The aim is to find the biaxial strain in the (11-20) plane that brings the minimum direct gap of Zn6Hg2SeS7 (P3m1) to 0.66 eV, within a tolerance of 0.01 eV. The calculations are carried out with PBE+U in VASP 6.6.1. Structural relaxation was carried out separately, with PBE, before the present calculations. The accessible settings are limited to -2, -1, 0, +1 and +2 %, and the answer is therefore confined to these values.

The first run, at 0 %, gave 0.85 eV. As the value is too high and the direction is not yet known, a second point was calculated at +1 %. The result was 0.76 eV.

A straight line through the last two runs reaches the target at about +2.1 %. The nearest available setting, +2 %, gave 0.66 eV. The target is thus met within the tolerance, and the search concludes.